**Searching crystals of four elements for a chosen band gap**

This part looks for a crystal among 12 crystals of four elements whose band gap is 1.42 eV, with a tolerance of 0.10 eV. Candidates are calculated one after the other with HSE06, using VASP.

The mean nearest-neighbour distance of each candidate is already known from earlier calculations and is listed in the table below.

| candidate | structure | mean nearest-neighbour distance (Å) |
|---|---|---|
| Zr2HfSiC4 | P3m1 | 2.0693 |
| Mg2ScCuS4 | I-42m | 2.4003 |
| Sc2AlInN4 | P2/m | 2.1815 |
| LaLuAl2O6 | P4/mmm | 1.9996 |
| GaInHgTe4 | I-4 | 2.6964 |
| CuCSN | R3m | 1.4777 |
| Cd4SiSnO8 | P2/m | 2.0323 |
| Ba2HfTiO6 | P4mm | 2.1332 |
| Ga4Te2SeS3 | Cm | 2.3693 |
| MgGa2SiAs4 | I-42m | 2.4143 |
| LiGaHg2Te4 | I-4 | 2.7009 |
| YAl2Cu3O6 | C2/m | 1.8973 |

Earlier results for crystals of four elements show that those with a larger mean nearest-neighbour distance mostly have a lower value of the band gap. This was used to guide the choice of candidates.

LaLuAl2O6 is calculated first, with a result of 4.74 eV. The value is too high. The next choice is therefore LiGaHg2Te4, which has a larger mean nearest-neighbour distance of 2.7009 Å, and its result is 1.21 eV. A straight line through the two latest results points to a mean nearest-neighbour distance near 2.6592 Å. The remaining candidate closest to this is GaInHgTe4 (2.6964 Å). The calculation yields 1.38 eV. The result is within the tolerance, which means this crystal is the answer, found after three runs.